Lattice parameter a of AlIn2As2P (Cm) as a function of pressure, and where it meets the target

At what pressure does the lattice parameter a of AlIn2As2P (Cm) come to 13.54 Å, within 0.02 Å? The runs below, done with MACE-MPA-0+D3(BJ) in MACE, answer this. I should say that runs are possible at 0, 2, 4 and 8 GPa and at nothing in between.

Starting at 0 GPa, the result was 13.78 Å. The value so far is too high. Since pressure usually shortens the lattice parameters, the next setting belongs on the side that corrects this, so I tried 4 GPa, which gives 13.55 Å. This result is close enough to 13.54 Å, so no further runs are needed. The search took two runs in total.